Tuning the density of states near the Fermi level of TaVN2 (P-6) by share of V replaced by Nb

For TaVN2 (P-6), the share of V replaced by Nb is varied until the density of states near the Fermi level comes within 0.005 states/eV per atom of 0.128 states/eV per atom, with each setting calculated in SIESTA 5.4.2 at the LDA level. Calculations can be performed only at 0, 33.3, 66.7 and 100 %.

Starting at 33.3 %, the first result is 0.189 states/eV per atom. The result is too high, and one run does not show which way the setting should be changed. A second run is therefore made at 0 %, giving 0.225 states/eV per atom.

A linear estimate places the target at about 90 %. Since 100 % is the nearest setting available, the next run is made there, with a result of 0.130 states/eV per atom. This result is accepted as within the tolerance, and the search is concluded.

A complete record of the runs is given in the following table, ordered as they were performed.

```
share replaced (%)  DOS within 0.4 eV of the Fermi level (states/eV per atom)
33.3                                                                    0.189
0                                                                       0.225
100                                                                     0.130
```